On the effective hole mass of crystals that contain zinc and the choice of a crystal with a set value

The question is which of 11 crystals that contain zinc has an effective hole mass of 1.00 mₑ, within 0.03 mₑ. The effective hole mass is calculated with r2SCAN+D3(BJ) in the unnamed plane-wave code, one candidate at a time. For each candidate, the minimum direct gap had already been calculated. These values are as follows.

```
candidate   structure  minimum direct gap (eV)
ScZn3InO6         R3m                      1.9
ZnSn3O4          I4mm                      2.2
ZnSi2H6        P2_1/c                      3.2
ZnCdSn2O4      P4/nmm                      1.3
ZnP2           Pna2_1                      2.0
Zn3CdSe2S2        R3m                      1.9
Zn4Te2SeS        P3m1                      1.0
Zn2GeSnAs4        I-4                      0.6
ZnAg2SiS4      Pmn2_1                      1.9
Zn5CdTe5Se       P3m1                      0.9
Zn2Al2Se5       P-3m1                      1.0
```

For crystals that contain zinc, earlier calculations indicate that the effective hole mass is mostly larger where the minimum direct gap is larger. The search made use of this.

1. For Zn3CdSe2S2, the first crystal calculated, the effective hole mass is 0.33 mₑ.
2. Too low a value calls for a larger minimum direct gap, so ZnSn3O4, with 2.2 eV, follows and gives 1.01 mₑ.

Its result meets the target of 1.00 mₑ within the tolerance, which identifies it as the crystal sought.